Which strain along [11-20] under uniaxial stress puts the volume per atom of Sn4SeS7 (R3m) at 24.503 Å³, within 0.030 Å³? Calculations with PET-OMat-S in UPET settle it. Runs are only available at -1.2, 0, +1.2 and +2.4 %.

First run at 0 %, result 24.671 Å³. The value is too high, and since stretching a crystal usually gives it more volume, the next run uses -1.2 %. It gives 24.497 Å³. That meets the target of 24.503 Å³ within the tolerance, so no further runs are needed. For exactly 24.503 Å³, interpolation gives about -1.16 %.